At which biaxial strain in the (010) plane does the volume per atom of PtMo (Pmma) reach 14.505 Å³, to within 0.040 Å³? Calculations with MEAM in LAMMPS 22 Jul 2025 are used to find out. Only the settings -2.4, -1.6, -0.8 and 0 % are available for calculation.

Starting at 0 %, we obtain 14.806 Å³. As things stand the result is too high. We know that stretching a crystal usually gives it more volume, and this points towards -1.6 %. That setting gives 14.425 Å³. One result at -1.6 % and another at 0 % lie on either side of the target, so we take -0.8 %, which lies between them. The result is 14.622 Å³. The search ends without a setting that fits. Between -1.6 % and -0.8 %, which sit next to each other among the available settings, the results bracket 14.505 Å³ but both miss the tolerance. The nearer one is -1.6 %, giving 14.425 Å³, and a straight-line estimate places the target at about -1.28 %.